Among 12 films with (11-20) faces, the one with a surface energy of 1.65 J/m², within 0.06 J/m², was sought. The surface energy was calculated for one candidate at a time with PBEsol in VASP 6.6.1.

The candidates are listed below together with their mean nearest-neighbour distance, as determined in earlier calculations.

| candidate | crystal structure | film | mean nearest-neighbour distance (Å) |
|---|---|---|---|
| NaYbS2(11-20) | R-3m | 5.8 Å | 2.63 |
| CoCuPt(11-20) | P3m1 | 6.6 Å | 2.43 |
| InAgSn(11-20) | P3m1 | 6.7 Å | 2.80 |
| Ga3As2P(11-20) | P3m1 | 7.9 Å | 2.38 |
| Ga5SbAs4(11-20) | R3m | 8.1 Å | 2.46 |
| Al6CoNiRu(11-20) | P3m1 | 4.0 Å | 2.35 |
| LiSbTe2(11-20) | P-3m1 | 8.5 Å | 2.79 |
| AlGaInN3(11-20) | P3m1 | 4.9 Å | 1.89 |
| Mg3Te2S(11-20) | P3m1 | 6.5 Å | 2.57 |
| AuPt(11-20) | WC type | 5.6 Å | 2.61 |
| ZnCuTe2(11-20) | P3m1 | 4.1 Å | 2.47 |
| CdPbTe2(11-20) | R-3m | 8.8 Å | 2.86 |

In the search, use was made of the tendency, seen in earlier results for films with (11-20) faces, of a larger mean nearest-neighbour distance to go mostly with a lower surface energy. The search was begun with Mg3Te2S(11-20), for which 0.39 J/m² was obtained. A crystal with a smaller mean nearest-neighbour distance was needed after this low value, and AlGaInN3(11-20), at 1.89 Å, was calculated, giving 1.76 J/m². This result is too high, so a candidate with a larger mean nearest-neighbour distance was taken next: Al6CoNiRu(11-20), with a mean nearest-neighbour distance of 2.35 Å. It gave 1.65 J/m². With this, the sought crystal was found after three runs in total.